Selection of films with (11-20) faces by ionisation energy

The question addressed here is which of 10 films with (11-20) faces has an ionisation energy of 3.7 eV, within 0.1 eV. The ionisation energy is calculated for one candidate at a time with PBEsol in VASP 6.6.1. Previous calculations have established the band gap of each candidate, and these values are summarized in the table.

```
candidate,crystal structure,film,band gap (eV)
Al2CO(11-20),R3m,6.5 Å,0.314
ZnCdO2(11-20),R3m,6.7 Å,0.893
Mg4GaBi(11-20),R-3m,4.7 Å,0.165
MgGeO3(11-20),R-3,7.4 Å,2.633
YScIn2N4(11-20),R-3m,6.7 Å,0.280
Al3Ga2AsP4(11-20),R3m,3.9 Å,1.932
Ca2IN(11-20),R-3m,5.6 Å,0.641
Na5BrCl4(11-20),R-3m,6.0 Å,3.809
AlGa2P2N(11-20),P3m1,7.3 Å,1.359
Na4HgP2(11-20),R-3m,9.9 Å,0.807
```

The choice of candidates rests on earlier findings for films with (11-20) faces, according to which their band gaps and ionisation energies mostly increase together.

The search begins with Al3Ga2AsP4(11-20), for which the calculation gives 5.8 eV.

This result is too high, so a crystal with a smaller band gap is taken next: Mg4GaBi(11-20), whose band gap is 0.165 eV. It gives 3.7 eV.

The target is reached with Mg4GaBi(11-20), at 3.7 eV, after two runs in total.